The question here is which of 14 crystals of four elements has an effective electron mass of 0.694 mₑ, within 0.060 mₑ. The effective electron mass is calculated with PBEsol in Quantum ESPRESSO, one candidate at a time. Before these calculations, all structures had been relaxed with PBE.

For each candidate, the minimum direct gap from earlier calculations is as follows.

```
candidate,structure,minimum direct gap (eV)
Ba2Li2Mg2O5,P-3m1,2.0
Hf2SiPbO8,I-4m2,2.0
Li2TaSbO6,R3,3.1
Mg3Cd3Se5S,P3m1,1.0
Al2GaBN4,P3m1,3.3
MgZnCdSe3,P3m1,0.8
MgCd3Se2S2,P3m1,0.9
Sr2CaMoO6,Fm-3m,2.1
TaNbAl2O8,Cm,3.9
Sc2AlInN4,P3m1,1.6
HfTiSi2O8,I-4m2,2.6
SrTi2SnO6,P4mm,2.3
Al3GaIn2N6,P31m,1.4
KAgSnF6,F-43m,1.6
```

For crystals of four elements, earlier results suggest that a larger minimum direct gap usually comes with a larger effective electron mass, and the search follows this.

First we calculate Mg3Cd3Se5S, which gives 0.127 mₑ.

Too low. Moving to a larger minimum direct gap, the search takes Sc2AlInN4, at 1.6 eV, which returns 0.248 mₑ.

Drawing a straight line through the last two results, we expect the target near a minimum direct gap of 3.8 eV. TaNbAl2O8, with 3.9 eV, is the nearest remaining candidate and gives 1.508 mₑ.

A linear estimate from the last two results points to a minimum direct gap of about 2.4 eV. The closest candidate left is SrTi2SnO6, at 2.3 eV. It gives 0.879 mₑ.

The value is too high, which points to a smaller minimum direct gap. The next choice, Sr2CaMoO6 at 2.1 eV, yields 0.849 mₑ.

Since the result exceeds the target, the next choice is Ba2Li2Mg2O5, whose minimum direct gap of 2.0 eV is smaller. It yields 0.705 mₑ.

That matches the target of 0.694 mₑ, so this crystal is the one sought.